A search of crystals with the Heusler structure for a specified maximum zone-centre phonon frequency without LO shift

This section identifies a crystal among 11 crystals with the Heusler structure whose maximum zone-centre phonon frequency without LO shift equals 235.70 cm⁻¹ within 6.00 cm⁻¹. Each candidate is calculated in turn with r2SCAN in VASP.

We list the mean nearest-neighbour distance of all candidates, taken from earlier calculations, in the table below.

| candidate | mean nearest-neighbour distance (Å) |
|---|---|
| Ru2SiAs | 2.5927 |
| Ca2AgSb | 3.2640 |
| MgSc2Al | 3.0008 |
| MgIr2Si | 2.5898 |
| TiCo2Ge | 2.5139 |
| MnAlCu2 | 2.5598 |
| ScGaPt2 | 2.7581 |
| MnNi2Sb | 2.6114 |
| CuPd2Sn | 2.7173 |
| AlGaRu2 | 2.5904 |
| CaCdPt2 | 2.9043 |

The choice of candidates follows a trend seen in earlier results for crystals with the Heusler structure. In these, a larger mean nearest-neighbour distance usually comes with a lower maximum zone-centre phonon frequency without LO shift. The first candidate is MnAlCu2, whose maximum zone-centre phonon frequency without LO shift comes out at 284.40 cm⁻¹. Since the result is too high, the next candidate has a larger mean nearest-neighbour distance. ScGaPt2 (2.7581 Å) gives 245.50 cm⁻¹. A larger mean nearest-neighbour distance should lower the result, so we calculate CaCdPt2, with 2.9043 Å, and find 232.22 cm⁻¹. This crystal fulfils the criterion, which concludes the search.